**A screen of crystals of space group P3m1 for a given minimum direct gap**

Which of 14 crystals of space group P3m1 has a minimum direct gap of 3.30 eV, within 0.10 eV? We calculate the minimum direct gap for one candidate at a time, with RPBE in VASP. The atomic positions and cells had been relaxed with PBEsol before these runs.

Each candidate's mean atomic mass is known in advance. It is listed below.

| candidate | mean atomic mass (u) |
|---|---|
| CaZnCdO3 | 44.3 |
| InAlN2 | 42.5 |
| GaBP2 | 35.6 |
| GaAlN2 | 31.2 |
| GaInN2 | 53.1 |
| Al2InAsP2 | 50.9 |
| YAlN2 | 36.0 |
| ScAlN2 | 25.0 |
| HfSi3C4 | 38.8 |
| ScGaN2 | 35.7 |
| BaInAs | 109.0 |
| SrInAs | 92.5 |
| CaInAs | 76.6 |
| Si3Ge5 | 55.9 |

For crystals of space group P3m1, earlier results link mean atomic mass and minimum direct gap. Where the mean atomic mass is higher, the minimum direct gap is mostly smaller. This helps us pick candidates.

We begin with GaAlN2 and obtain 2.82 eV. This is too low. So we pick a crystal with a lower mean atomic mass: ScAlN2, with 25.0 u. It gives 3.25 eV. The result for ScAlN2, 3.25 eV, lies within the tolerance. We stop after two runs.